## Searching crystals that contain titanium for a wanted formation energy

We search 11 crystals that contain titanium for a formation energy of -3.31 eV/atom, within 0.10 eV/atom, and calculate the formation energy for one candidate at a time with PBEsol in the unnamed plane-wave code.

Each candidate's mean nearest-neighbour distance is known from earlier calculations. The values are as follows.

| candidate | structure | mean nearest-neighbour distance (Å) |
|---|---|---|
| Ba2TiPbO6 | P4/mmm | 2.1728 |
| ZrTi2VN4 | C2/m | 2.0666 |
| ZrHf2Ti2N5 | C2/m | 2.1663 |
| Ti2CoCu | P4/mmm | 2.5828 |
| TiAu4Pt4 | Cm | 2.7258 |
| Ti3PtSi4 | Amm2 | 2.5609 |
| Ba2TiRuO6 | P4/mmm | 2.1372 |
| Ti6AlNi | Pm-3 | 2.4938 |
| Ti2TaCo3 | Cm | 2.4435 |
| HfTiO4 | I4_1/a | 1.8907 |
| Pr2TiMnO6 | Fm-3m | 2.0476 |

To choose the next candidate, I rely on earlier results for crystals that contain titanium: those with a larger mean nearest-neighbour distance mostly have a higher formation energy.

We start with Ti2TaCo3, whose formation energy comes out at -0.19 eV/atom.

This is above the target, so we pick a crystal with a smaller mean nearest-neighbour distance next: HfTiO4, with a mean nearest-neighbour distance of 1.8907 Å. It gives -3.33 eV/atom.

That is close enough to -3.31 eV/atom, and the search ends with this crystal.